Task: determine the biaxial strain in the (100) plane for which the mean nearest-neighbour distance of Si5Ge3 (Cm) equals 2.4003 Å to within 0.0020 Å, using r2SCAN calculations in GPAW. Only -1.5, 0, +1.5 and +3 % may be used as settings for the runs.

At 0 % the result is 2.3684 Å. At present the value is too low. It is known that stretching a crystal usually moves its atoms apart, so the search moves to +1.5 %. This gives 2.3838 Å. A straight line through the two latest results meets the target near +3.1 %, so the next run is at +3 %: 2.3996 Å. That is close enough to the target, so we stop here.